The question is which of 10 crystals of space group P-4m2 has a minimum direct gap of 1.528 eV, within 0.090 eV. The minimum direct gap is calculated with HSE06@PBE in GPAW, one candidate at a time. Structural relaxation preceded these calculations and used PBE. The mean atomic mass of each candidate is already known and listed below.

| candidate | mean atomic mass (u) |
|---|---|
| AlGa3P4 | 45.0 |
| Be2SeS | 32.3 |
| Mg2SeS | 39.9 |
| Si3Sn | 50.7 |
| Al2Ga3InN6 | 38.5 |
| SnC3 | 38.7 |
| Ga2AsP | 61.3 |
| SiC3 | 16.0 |
| Al3InAs4 | 61.9 |
| GeC3 | 27.2 |

Earlier results for crystals of space group P-4m2 show that those with a higher mean atomic mass mostly have a smaller minimum direct gap, and this guides the choice of candidates.

Calculation starts with AlGa3P4, whose minimum direct gap comes out at 2.334 eV. A value that is too high calls for a higher mean atomic mass, so Ga2AsP, whose mean atomic mass is 61.3 u, is calculated next, giving 1.588 eV. With this result the crystal sought is found, and no further candidates are examined.